### Shear strain between [110] and [001] needed to reach a target band gap in Si (diamond)

For Si (diamond), the question is which shear strain between [110] and [001] gives a band gap of 2.11 eV, within 0.02 eV. Calculations with M05, run in VASP 6.6.1, are used to answer it. Before these calculations, the structures had been relaxed with another method, r2SCAN. Calculations are available only at the following settings: 0, +1.12, +2.25 and +3.38 %.

A first calculation at +1.12 % yields 2.23 eV. Too high so far. A second point is needed to see the direction, and the run at +3.38 % gives 2.08 eV. Since the target falls between the values at +1.12 % and +3.38 %, we try +2.25 %, which lies between them, and obtain 2.16 eV. No available setting meets the target. Of the neighbouring settings +2.25 % and +3.38 %, whose results bracket 2.11 eV, neither is close enough, and +3.38 % comes nearest with 2.08 eV. Linear interpolation between them puts the target at about +3.0 %.